We seek the biaxial strain in its plane at which the film height of BiSbTeSe2 (single layer) reaches 7.11 Å within 0.01 Å, using calculations with PBEsol in GPAW. Runs exist for -2, -1, 0, +1 and +2 % and for no other setting.

The first run, at 0 %, gives 7.19 Å. The value is too high. Since a single run gives no direction, a second run follows at -1 %, giving 7.26 Å. From a straight line through the last two results, the target lies at about +1.1 %. We run at +1 %, the nearest setting available, and obtain 7.11 Å. This lies within tolerance, so the search stops after three runs.